The biaxial strain in its plane is sought at which GaTe (single layer) has an ionisation energy of 5.192 eV, to within 0.007 eV. The ionisation energy is calculated with LDA using SIESTA 5.4.2. All structures were relaxed with PBEsol before these calculations. Calculations are available only at the following settings: -1, -0.5, 0, +0.5 and +1 %.

A first calculation at 0 % gives 5.122 eV.

Being too low, and with the direction not yet known from one run, the result calls for a second run at -0.5 %. This gives 5.085 eV.

Linear estimation from the last two runs places the target near +0.95 %. The closest available setting, +1 %, gives 5.194 eV.

This meets the target within the tolerance. In total, three runs were needed.